In this exercise, the ionisation energy of 10 films with (010) faces that contain selenium is calculated one at a time with PBEsol in VASP until one comes within 0.1 eV of 4.7 eV. Known from earlier calculations, the mean nearest-neighbour distance of each candidate is given in the following table.

| candidate | crystal structure | film | mean nearest-neighbour distance (Å) |
|---|---|---|---|
| OsSe2(010) | Pnnm | 6.0 Å | 2.38 |
| K2SeCl2O5(010) | – | 11 Å, Se at the surface | 1.80 |
| Bi2Sb2Te5Se(010) | Cm | 6.4 Å | 2.86 |
| Cd2SeS(010) | Pmc2_1 | 21.9 Å | 2.55 |
| Zn2SeS(010) | Pmc2_1 | 20.2 Å | 2.34 |
| SnPb2TeSe2(010) | Immm | 13.1 Å | 2.91 |
| Cu2SiSeS2(010) | Imm2 | 5.5 Å | 2.17 |
| Mg2SeS(010) | Pmmn | 21.3 Å | 2.60 |
| KSeCN(010) | Pbcm | 10.0 Å | 1.75 |
| BiSbSe3(010) | Cc | 7.5 Å | 2.65 |

The choice is guided by earlier results for films with (010) faces that contain selenium, where a lower ionisation energy is mostly found together with a larger mean nearest-neighbour distance.

1. Starting with Cd2SeS(010), the result is 5.7 eV.
2. Too high. A larger mean nearest-neighbour distance is needed, so SnPb2TeSe2(010) (2.91 Å) is next, giving 4.0 eV.
3. A straight line through the last two results puts the target at a mean nearest-neighbour distance of about 2.76 Å. Among the candidates left, Bi2Sb2Te5Se(010) comes nearest (2.86 Å), and it gives 4.6 eV.

This crystal matches the target of 4.7 eV within the tolerance, so it is the one we were looking for.